For Fe5CoNi4 (C2/m) we seek the shear strain between [010] and [001] that brings its mean nearest-neighbour distance to 2.512 Å, allowing a tolerance of 0.004 Å. The calculations are run with EAM in LAMMPS. It should be borne in mind that the computations are limited to 0, +2.25, +4.5 and +6.75 %.

The opening run is made at +4.5 %, and it returns 2.461 Å.

We are below the target, but with only one point we cannot say which way to move. A run at +6.75 % gives 2.436 Å.

From a linear estimate, about -0.1 % should hit the target. The closest available setting is 0 %, and its result is 2.512 Å.

That result is close enough to the target of 2.512 Å, and the search ends after three runs.